The aim is to find the biaxial strain in the (001) plane at which the density of Ga2Cu (P4/mmm) equals 7.59 g/cm³ to within 0.02 g/cm³. I use LDA calculations carried out with VASP 6.6.1. Calculations were feasible at 0, +1.5, +3 and +4.5 % and at no other setting.

The initial run at +4.5 % gives a value of 7.29 g/cm³. At this point my result was too low. It is known that stretching a crystal usually lowers its density, so the next setting I chose was +3 %, and it yielded 7.43 g/cm³. Following a straight line through the last two runs, the target should lie near +1.3 %. The nearest available setting, +1.5 %, gives 7.59 g/cm³. The run at +1.5 % gives 7.59 g/cm³ and thus meets the target. In total, I needed three runs.